## A hunt through crystals that contain cadmium for a given formation energy

Which of 14 crystals that contain cadmium has a formation energy of -1.44 eV/atom, within 0.05 eV/atom? We calculate the formation energy of one candidate at a time with PBE in VASP. The following table collects the mean nearest-neighbour distance of each candidate, as known from earlier calculations.

| candidate | mean nearest-neighbour distance (Å) |
|---|---|
| Zn2CdSe3 (P3m1) | 2.51 |
| Cd4HgTe3S2 (Cm) | 2.66 |
| CdHgSbCl (P3m1) | 2.74 |
| CdHg5Te6 (C2) | 2.75 |
| Cd2Sn3O8 (C2/m) | 2.11 |
| Mg3Cd3SeS5 (P31m) | 2.51 |
| La2CdSn (Amm2) | 3.18 |
| Al5Cd (P2/m) | 2.84 |
| Cd3SnTe4 (I4/mmm) | 3.07 |
| ZrCd2 (I4/mmm) | 3.11 |
| Ba3CdO4 (Pm-3m) | 2.73 |
| Cd5HgTe4Se2 (P3m1) | 2.78 |
| Cd2TeSe (P-6m2) | 2.96 |
| MgCdSn2O4 (Amm2) | 2.14 |

Among crystals that contain cadmium, a larger mean nearest-neighbour distance mostly goes with a higher formation energy, according to earlier results. The search uses this to pick its next candidate.

1. The first candidate is Al5Cd, and its formation energy comes out at 0.08 eV/atom.
2. Since the value lies above the target, we choose Cd2Sn3O8 for its smaller mean nearest-neighbour distance, 2.11 Å. Its result is -1.46 eV/atom.

With that, the search finds its crystal and ends.